Which of 11 crystals that contain germanium has a density of states near the Fermi level of 0.33 states/eV per atom, within 0.02 states/eV per atom? The density of states near the Fermi level is calculated with PW91 in GPAW 26.7.0, one candidate at a time. The geometries were taken from an earlier relaxation with LDA. The following table lists the mean atomic mass of each candidate, which is already available.

| candidate | structure | mean atomic mass (u) |
|---|---|---|
| InGeSbSe4 | I-4m2 | 89.3 |
| Si3Ge3C2 | P3m1 | 40.8 |
| Mn2Al2GePb | P4mm | 73.9 |
| Ta2GeSnC2 | P3m1 | 96.2 |
| Si2GeSn | Pmma | 61.9 |
| Zr2Ni2SiGe3 | Pm | 68.2 |
| Si4GeC | Imm2 | 32.8 |
| Si2GeSnC2 | P3m1 | 45.3 |
| Ti2GeSnC2 | P3m1 | 51.8 |
| Hf2GeSnC2 | P3m1 | 95.4 |
| GeSnPb2C2 | P3m1 | 105.0 |

The choice is guided by earlier results for crystals that contain germanium, in which a higher mean atomic mass mostly coincides with a higher density of states near the Fermi level.

1. For the first candidate, Si2GeSnC2, the density of states near the Fermi level comes out as 0.13 states/eV per atom.
2. The value is too low, so we turn to Mn2Al2GePb, whose mean atomic mass is higher at 73.9 u. Its result is 0.59 states/eV per atom.
3. From a straight line through the two latest results, the target corresponds to a mean atomic mass of roughly 57.7 u. Among the remaining crystals, Si2GeSn (61.9 u) is closest. Its result is 0.11 states/eV per atom.
4. Joining the last two results by a straight line gives about 67.4 u as the mean atomic mass for the target. Zr2Ni2SiGe3, with 68.2 u, is nearest among those left and gives 0.31 states/eV per atom.

This result lies within the tolerance, so this crystal is the one looked for.